At what pressure does the elastic constant C12 of MoSi2 (I4/mmm) come to 133.4 GPa, give or take 1.0 GPa? This search answers the question with PET-OMAD-S calculations run in UPET. Runs are available at 0, 1.5, 3, 4.5 and 6 GPa and at no other settings.

A first calculation at 0 GPa returns 110.6 GPa. With the starting setting at the edge of what is available and its result below the target, the search can only proceed in one direction. It moves to 3 GPa, where the calculation returns 122.2 GPa. Fitting a straight line through the last two runs, we expect the target near 5.9 GPa. The closest setting available is 6 GPa, and there the result is 134.1 GPa. This is within the tolerance, so the search is complete.

The following table gathers the runs described above, kept in the order in which they were done.

| pressure (GPa) | C12 (GPa) |
|---|---|
| 0 | 110.6 |
| 3 | 122.2 |
| 6 | 134.1 |